The question is which of 11 crystals of space group Pmm2 that contain bromine reaches a lattice parameter b of 5.6980 Å, within 0.0700 Å. Each candidate is calculated in turn, with rev-vdW-DF2 in VASP. The mean atomic mass is already known for each candidate:

```
candidate	mean atomic mass (u)
Cr2SBr2O	52.0
Cr2SeBr2O	59.8
Ni2SBr2O	54.2
TiNiBr2O2	49.7
Cr2PIBr2	70.3
FeCoPBr	56.4
Cr2BiIBr2	99.9
Cr2AsIBr2	77.6
CrGaS2Br2	57.6
TiMnSe2Br2	70.1
Cr2SbIBr2	85.4
```

Among crystals of space group Pmm2 that contain bromine, a higher mean atomic mass mostly goes with a larger lattice parameter b, according to earlier results. We use this to choose the next candidate.

FeCoPBr is calculated first. The lattice parameter b is 3.6791 Å. Below the target. Next candidate: Cr2BiIBr2, with a higher mean atomic mass of 99.9 u. Result: 5.7842 Å. Above the target. Next candidate: Cr2SbIBr2, with a lower mean atomic mass of 85.4 u. Result: 5.6561 Å. The result is within the tolerance. This crystal is the answer. The search took three runs.